The aim is to find the strain along [100] under uniaxial stress at which the density of HfTi (Pmm2) reaches 9.431 g/cm³, within 0.009 g/cm³. This is determined by calculations with PET-OMat-S in UPET. Runs can be performed at -1, 0, +1 and +2 %, and at no other setting.

At +2 %, the first run yields 9.371 g/cm³.

It is known that stretching a crystal usually lowers its density. As the value was too low, the search moved to +1 %, and the result was 9.431 g/cm³.

This lies within the tolerance of the target value, and the search ends here.